### Locating a wanted Young's modulus among crystals of four elements

Among 11 crystals of four elements, the search is for a crystal with a Young's modulus of 167.8 GPa, within 7.0 GPa, and the candidates are taken one by one and calculated with SevenNet-0 using SevenNet.

The table below gives the mean nearest-neighbour distance of the candidates, taken from earlier calculations.

| candidate | mean nearest-neighbour distance (Å) |
|---|---|
| TaNbIn2O8 (P2) | 1.98 |
| ScAl2InO6 (R3) | 1.94 |
| HfW2MoN2 (P4mm) | 2.14 |
| AlGa3In2N6 (P3m1) | 1.99 |
| Zr2Hf2NbN5 (C2/m) | 2.22 |
| Ba3CdSb2O9 (P-3m1) | 2.21 |
| NbW3Si7Ge (Imm2) | 2.62 |
| AlGaIn2S6 (Cm) | 2.41 |
| Na2PrTe2F (Cmmm) | 2.86 |
| Mn2HgTe2Se (P3m1) | 2.68 |
| Sn2BiSbO7 (Imma) | 2.15 |

For crystals of four elements, earlier results indicate that a larger mean nearest-neighbour distance mostly comes with a lower Young's modulus. This relation is used to direct the search.

Starting with Ba3CdSb2O9, the calculation gives a Young's modulus of 151.3 GPa.

With the value too low, the next choice is HfW2MoN2, which has a smaller mean nearest-neighbour distance of 2.14 Å and gives 223.2 GPa.

The result is too high, so a candidate with a larger mean nearest-neighbour distance is needed, and Sn2BiSbO7, at 2.15 Å, gives 172.2 GPa.

This crystal is therefore the one that was sought, and the search ends here.